Which of 11 crystals that contain lead has a band gap of 1.63 eV, within 0.10 eV? The band gap is calculated with PBE0 in the unnamed plane-wave code, one candidate at a time.

The table below lists the mean atomic mass of every candidate, known beforehand.

```
candidate                   mean atomic mass (u)
CsPbCl3 (cubic perovskite)                  89.3
PbZrO3 (Amm2)                               69.3
PbSe (zinc blende)                         143.1
CsPbBr3 (cubic perovskite)                 116.0
PbSe (rock salt)                           143.1
PbF2 (fluorite)                             81.7
PbS (rock salt)                            119.6
CsPbF3 (cubic perovskite)                   79.4
PbI2 (P6_3mc)                              153.7
PbO (zinc blende)                          111.6
PbS (WC type)                              119.6
```

Earlier results for crystals that contain lead show that those with a higher mean atomic mass mostly have a smaller band gap. This guides the choice of the next candidate.

First comes PbZrO3, whose band gap is 4.37 eV.

Above the target: the next choice is CsPbBr3, with a higher mean atomic mass of 116.0 u, giving 2.89 eV.

This is too high, so the next candidate has a higher mean atomic mass: PbSe (zinc blende), at 143.1 u. It gives 1.68 eV.

The match is within the tolerance, so the search over crystals is complete.